Finding the share of Ge replaced by Si that gives TiVGe2 (Pmm2) a chosen lattice parameter c

At which share of Ge replaced by Si does the lattice parameter c of TiVGe2 (Pmm2) come to 4.93 Å, within 0.01 Å? This is answered with calculations using PBEsol in GPAW 26.7.0. The choice is limited to 0, 25, 50, 75 and 100 %, because runs were possible only at these settings.

A first run at 75 % results in 4.89 Å. This lies below the target. To find out which way to go, a second run is made at 50 %, and it gives 4.93 Å. This meets the target within the tolerance, which ended the search.